# Finding the biaxial strain in the (0001) plane at which LiCoO2 (P6_3mc) reaches a set band gap

At which biaxial strain in the (0001) plane does the band gap of LiCoO2 (P6_3mc) reach 1.902 eV, within 0.007 eV? We answer this with rSCAN calculations in GPAW. All structures used here come from a prior relaxation with PBEsol. Only the settings -2.25, -1.5, -0.75 and 0 % are available, so the search is limited to these values.

The first run, at 0 %, gives 1.847 eV.

The value from the first run, made at the extreme setting, is too low. With only one direction left, we take -1.5 % next. The result is 1.923 eV.

The linear estimate from the last two runs puts the target near -1.09 %. We run at -0.75 %, the closest setting available, and get 1.887 eV.

No setting meets the tolerance. The target 1.902 eV falls between -1.5 % and -0.75 %, two neighbouring settings, and the closer of the two is -0.75 % at 1.887 eV. Interpolating linearly between them gives about -1.06 %.

Below is the full list of runs, kept in the order in which they were done.

| strain (%) | band gap (eV) |
|---|---|
| 0 | 1.847 |
| -1.5 | 1.923 |
| -0.75 | 1.887 |